## Biaxial strain in the (0001) plane as a control parameter for the density of NaScO2 (R-3m)

The target is a density of 3.508 g/cm³ for NaScO2 (R-3m), with an accepted deviation of 0.008 g/cm³. The required biaxial strain in the (0001) plane is found from a series of PET-OMat-S calculations in UPET. Only the settings -1, 0, +1 and +2 % are available for runs.

The first run is made at 0 % and gives 3.451 g/cm³. The value obtained so far is too low. Since stretching a crystal usually lowers its density, the next run is made with −1 %, which gives 3.506 g/cm³. The target is met at −1 %, where the value is 3.506 g/cm³. The search required two runs.